### Target mean nearest-neighbour distance of ZnPtO3 (Cmcm) and the pressure that yields it

Calculations with r2SCAN in VASP 6.6.1 determine at which pressure the mean nearest-neighbour distance of ZnPtO3 (Cmcm) comes to 2.0209 Å within 0.0007 Å. The available settings are limited to 0, 2, 4 and 6 GPa.

The first run, at 4 GPa, gives 2.0156 Å. So far the result is too low. From physics, pressure usually brings the atoms closer together. This points to 2 GPa, and the run gives 2.0193 Å.

The direction is right but the step too small, so the next run uses 0 GPa and gives 2.0230 Å. Between 0 GPa and 2 GPa, two adjacent settings, the result passes the target of 2.0209 Å, but neither run lands within the tolerance. We report 2 GPa as the closest, with 2.0193 Å. Linear interpolation places the target at about 1.1 GPa.